### Search over thickness of a film with (110) faces for a target band gap of BP (zinc blende)

Using PySCF 2.15.1 with LDA, we change the thickness of a film with (110) faces for BP (zinc blende) until its band gap lies within 0.020 eV of 0.509 eV. Relaxation of the structures had been done earlier, with PBE. No setting other than 6.4, 8, 9.6 and 11.3 Å can be run.

Starting point: 11.3 Å, giving 0.199 eV. Since the first run, at an extreme setting, came out too low, the search can only move in one direction. 9.6 Å is next and yields 0.449 eV.

The change helped but was not enough. At 8 Å, further along, the result is 0.507 eV. That meets the target 0.509 eV within the tolerance. Search complete after three runs.